We want to find, among 12 crystals of space group P-4m2 that contain phosphorus, one whose elastic constant C13 is 66 GPa to within 2 GPa. Each candidate is calculated in turn with SevenNet-l3i5 in SevenNet. From previous calculations we already know the formation energy of each candidate. These values are listed here.

```
candidate   formation energy (eV/atom)
AlInSbP                         −0.231
In6SbAs2P3                      −0.208
Ga2SbP                          −0.227
In4Sb3P                         −0.130
LiIn3P2Te2                      −0.436
Al2SbP                          −0.341
Nb4Ni3P8                        −0.781
CdSnP2                          −0.096
AlGa3As2P2                      −0.440
In3AgP2Te2                      −0.249
TiAlP2                          −0.602
Al3GaSb2P2                      −0.347
```

Since earlier results for crystals of space group P-4m2 that contain phosphorus show that those with a higher formation energy mostly have a lower elastic constant C13, we let the formation energy guide which candidate comes next.

1. The search begins with AlInSbP, at 39 GPa.
2. Below target. The next choice is Al2SbP, with a lower formation energy of −0.341 eV/atom. Its result is 47 GPa.
3. A linear estimate based on the last two results points to a formation energy of about −0.602 eV/atom. Among the candidates still open, TiAlP2 (−0.602 eV/atom) is nearest, giving 83 GPa.
4. Drawing a straight line through the two latest results suggests a formation energy of roughly −0.479 eV/atom. The closest remaining crystal is AlGa3As2P2, at −0.440 eV/atom, which yields 53 GPa.

The search is closed without a match. In the course of four runs, the computed results and the search rule together indicated that the crystal we want should have a formation energy between −0.602 eV/atom and −0.440 eV/atom, yet none of the candidates still left to try has a formation energy in that span. The closest we came was with AlGa3As2P2, at 53 GPa.